### Searching crystals of space group Pa-3 for a chosen lattice parameter a

Among 14 crystals of space group Pa-3, one with a lattice parameter a of 6.28 Å within 0.04 Å is the goal. We compute the lattice parameter a candidate by candidate with PBE+D3(BJ) in GPAW. The known mean atomic mass of the candidates is collected in the following table.

```
candidate  mean atomic mass (u)
PdS2                      56.85
GeS2                      45.58
ZrTe2                    115.47
ZrSe2                     83.06
FeSe2                     71.26
PtAs2                    114.97
SiSe2                     62.01
ZnSe2                     74.44
SiS2                      30.74
RuSe2                     86.34
HfSe2                    112.14
SnSe2                     92.22
CuS2                      42.56
SnS2                      60.94
```

The choice follows a trend from earlier results for crystals of space group Pa-3: those with a higher mean atomic mass mostly have a larger lattice parameter a.

A calculation for SiSe2, the first candidate, yields 6.12 Å.

The result falls short of the target. We turn to a crystal with a higher mean atomic mass, ZnSe2 with 74.44 u, and obtain 6.26 Å.

This crystal fits the target of 6.28 Å, and the search concludes after two runs in total.